The question here is at which strain along [100] under uniaxial stress the mean nearest-neighbour distance of TaNbMoP3 (Amm2) reaches 2.4949 Å, within 0.0010 Å. We'll answer it with PET-MAD-S 1.6 calculations in UPET. Keep in mind that the choices are -2, -1, 0, +1 and +2 %. We can't do a run at any other setting.

Our first run is at -1 %, and it comes out at 2.4892 Å. The value so far is too low, and we know that stretching a crystal usually moves its atoms apart. That points us to +1 %, which gives 2.5017 Å. A linear estimate based on the last two runs says about -0.1 %. The nearest setting we have is 0 %, giving 2.4954 Å. So we're within the tolerance, and that ends the search.